# Adjusting the biaxial strain in the (001) plane to set the volume per atom of CdCu2SnSe4 (I-42m)

At which biaxial strain in the (001) plane does the volume per atom of CdCu2SnSe4 (I-42m) reach 24.12 Å³, within 0.02 Å³? We answer this with r2SCAN calculations in the unnamed code. Runs are only possible at the following settings: -2.4, -1.6, -0.8 and 0 %.

A first calculation at 0 % yields 24.55 Å³. So far the value is too high. Since stretching a crystal usually gives it more volume, the next run moves to the side that this points to, with −1.6 %, and gives 24.28 Å³. A linear estimate from the last two results puts the target near −2.55 %. We therefore run at −2.4 %, the closest available setting, and obtain 24.13 Å³. This is close enough to the target of 24.12 Å³, within the tolerance, and the search ends after three runs.